**Setting the lattice parameter c of Cu3Ag (C2/m) by adjustment of share of Cu replaced by Pd**

At which share of Cu replaced by Pd does the lattice parameter c of Cu3Ag (C2/m) come to 4.6085 Å, within 0.0030 Å? Calculations with r2SCAN, performed in VASP 6.6.1, are used to answer this. Calculations are available only at the following settings: 0, 3.7, 5.56 and 8.33 %.

A first calculation at 8.33 % yields 4.6252 Å.
The first run used the setting at one end of the available range, and its result was too high. Only settings on one side therefore remain, and the next run uses 5.56 %. It gives 4.6133 Å.
A straight line through the last two runs reaches the target at about 4.4 %. The nearest available setting is 3.7 %, which gives 4.6066 Å.
The result agrees with the target of 4.6085 Å within the tolerance, so no further runs are needed.

A summary of the runs, arranged in the order in which they were made, is given in the following table.

| share replaced (%) | c (Å) |
|---|---|
| 8.33 | 4.6252 |
| 5.56 | 4.6133 |
| 3.7 | 4.6066 |